**Finding the biaxial strain in the (0001) plane that gives Sc4InN5 (R-3m) a target in-plane stress**

Target: an in-plane stress of 7.380 GPa for Sc4InN5 (R-3m), within 0.800 GPa. I vary the biaxial strain in the (0001) plane and calculate with PBEsol, using VASP. My choice is limited to -1.6, -0.8, +0.8 and +1.6 %.

At -1.6 % the result is -8.086 GPa.
So far the result is too low. I know that more stretching needs more tensile stress. That points to +0.8 %, and there I got 3.649 GPa.
From a straight line through the last two runs: about +1.56 %. Next run at +1.6 %, the closest I can use. Result: 7.106 GPa.
That meets the target of 7.380 GPa, and I end the search.